For ZnF2 (rutile), we search for the share of Zn replaced by Mg that brings the lattice parameter a to 4.665 Å, accepting any result within 0.004 Å. All runs use PET-MAD-S 1.6+D3(BJ) in UPET. Runs are available at 0, 25, 50, 75 and 100 % and at no other settings.

At 75 %, the starting point, the calculation yields 4.621 Å. That is below the target. To learn which way to go we need a second point, and at 25 % the result is 4.666 Å. With this result inside the tolerance, we stop after two runs. By interpolation, the setting for exactly 4.665 Å lies at about 26.1 %.